Target: a Fermi velocity of 9.06 ×10⁵ m/s for InTe (rock salt), within 0.10 ×10⁵ m/s. Calculations with PBE in SIESTA 5.4.2 search over pressure. Runs can be made at 0, 2, 4, 6 and 8 GPa and at no other settings.

Starting at 8 GPa gives 10.98 ×10⁵ m/s. The first run used the extreme setting and gave a value that is too high, so only settings on one side remain. The next is 4 GPa, which gives 10.17 ×10⁵ m/s. The last two runs, joined by a straight line, point to about −1.5 GPa. 0 GPa is the closest available and gives 9.07 ×10⁵ m/s. That meets the target: at 0 GPa, the result is 9.07 ×10⁵ m/s, against 9.06 ×10⁵ m/s, after three runs.